This search covers 9 crystals of space group F-43m and looks for a band gap of 0.844 eV within 0.200 eV, using HSE03 as implemented in VASP for one candidate after another. Keep in mind that the geometries were taken from a PBEsol relaxation done beforehand.

For every candidate we already know the mean atomic mass. It is listed below.

| candidate | mean atomic mass (u) |
|---|---|
| CsRbPdCl6 | 59.7 |
| BeWO4 | 42.8 |
| TiSiO4 | 23.3 |
| ZrSiO4 | 30.6 |
| CsRbSnI6 | 122.1 |
| TiNi4GeO8 | 34.5 |
| SrTiGaIr | 99.4 |
| HfSiO4 | 45.1 |
| GaAlAs2 | 61.6 |

To pick candidates we lean on earlier results for crystals of space group F-43m: those with a higher mean atomic mass mostly have a smaller band gap.

Our first calculation is for BeWO4: 5.785 eV. To bring the value down we choose a higher mean atomic mass: CsRbSnI6 has 122.1 u and gives 0.495 eV. Below target, so we go to SrTiGaIr, whose mean atomic mass is lower at 99.4 u. Result: 0.824 eV. That is within the tolerance, so this is the crystal we were looking for.